At what pressure does Ge2SnSe3 (C2/m) reach a lattice parameter c of 6.9094 Å, to within 0.0100 Å? To find out, we run PET-OMat-S calculations in UPET at several settings. You can choose from 0, 1.5, 3 and 6 GPa. Other settings cannot be run.

At 0 GPa, the first calculation comes out at 7.1452 Å. So far the value is too high, and pressure usually shortens the lattice parameters. That points to 3 GPa as the next setting, and it gives 7.0179 Å.

From the last two runs, a linear estimate lands at about 5.6 GPa. The closest setting we have is 6 GPa. There the value is 6.9154 Å. This meets the target within the tolerance. The search took three runs in total.